For ScAlN2 (P4/mmm), I searched for the pressure that gives a density of 4.201 g/cm³ within 0.010 g/cm³, using PBE in VASP 6.6.1. There are no runs outside 0, 3, 6 and 9 GPa, so intermediate settings cannot be checked.

A first run at 9 GPa yields 4.228 g/cm³. The value so far is too high. Since pressure raises the density, the next setting to try is 6 GPa, which gives 4.176 g/cm³. Neither 6 GPa nor 9 GPa gets within the tolerance, although the two are neighbours and their results enclose 4.201 g/cm³. Closest: 6 GPa (4.176 g/cm³). If the value varied linearly between them, the target would be reached at about 7.4 GPa.